# Finding the strain along [110] under uniaxial stress that gives TeO2 (P4_12_12) a wanted volume per atom

At which strain along [110] under uniaxial stress does the volume per atom of TeO2 (P4_12_12) reach 14.94 Å³, within 0.02 Å³? We answer this with r2SCAN calculations in VASP. Keep in mind that runs can be done at -3.6, -2.4, -1.2 and 0 % and nowhere in between.

Start with -2.4 %: the result is 14.63 Å³. The value is too low. Since stretching a crystal usually gives it more volume, the next setting to try is -1.2 %, which gives 14.79 Å³.

A straight line through the last two runs reaches the target at about -0.1 %. The nearest available setting is 0 %, which gives 14.93 Å³. That is close enough to 14.94 Å³, so we stop.